A screen of crystals that contain zirconium for a chosen minimum direct gap

The task is to find, among 13 crystals that contain zirconium, a crystal with a minimum direct gap of 4.74 eV, within 0.20 eV. Each candidate is calculated in turn with PBEsol in VASP.

From earlier calculations we already know the mean nearest-neighbour distance of each candidate:

| candidate | mean nearest-neighbour distance (Å) |
|---|---|
| ZrSi3O8 (R3m) | 1.642 |
| BaCaZrHfO6 (Pm) | 2.140 |
| ZrHf2SiO8 (Cmm2) | 1.918 |
| Zr2AlAgO6 (Pmm2) | 1.984 |
| BaSrZr2O6 (Fm-3m) | 2.254 |
| ZrSnS4 (Pc) | 2.547 |
| Zr3HfSe8 (P-43m) | 2.657 |
| Ba3ZrTi2O9 (P4/mmm) | 2.164 |
| ZrHfSiGeO8 (I-4m2) | 1.771 |
| SrZr2SnO6 (Pmm2) | 2.126 |
| Zr2Hf4SiGeO16 (P-4m2) | 1.863 |
| Zr3SnO8 (Pm-3m) | 2.198 |
| BaSrZr2O6 (Pmm2) | 2.217 |

We let earlier results for crystals that contain zirconium guide the choice. In those, the ones with a larger mean nearest-neighbour distance mostly have a smaller minimum direct gap. The first candidate is BaSrZr2O6 (Pmm2), with a minimum direct gap of 3.46 eV. With the result below the target, the next choice is Zr2AlAgO6, which has a smaller mean nearest-neighbour distance of 1.984 Å. Its result is 1.61 eV. Against expectation, Zr2AlAgO6 ends up further from the target. The mean nearest-neighbour distance is only part of the picture, and the search continues. Since the result is below the target, we pick a crystal with a smaller mean nearest-neighbour distance, namely ZrSi3O8 (1.642 Å). It gives 4.62 eV. This crystal is the one we were looking for, and the search stops here.